The lattice parameter a of Tl3PBr6 (Fm-3m) depends on the pressure. We look for the pressure that gives 11.03 Å, within 0.01 Å. For this we run PBE calculations in GPAW. The calculations can be done only at 0, 0.5, 1 and 1.5 GPa.

At 0 GPa, the first run gives 11.29 Å.

The result so far is too high. We know that pressure usually shortens the lattice parameters. So the next run uses 1 GPa. It gives 11.11 Å.

A straight line through the last two runs reaches the target at about 1.44 GPa. The nearest available setting is 1.5 GPa. It gives 11.03 Å.

The result agrees with 11.03 Å within the tolerance. The search ends after three runs.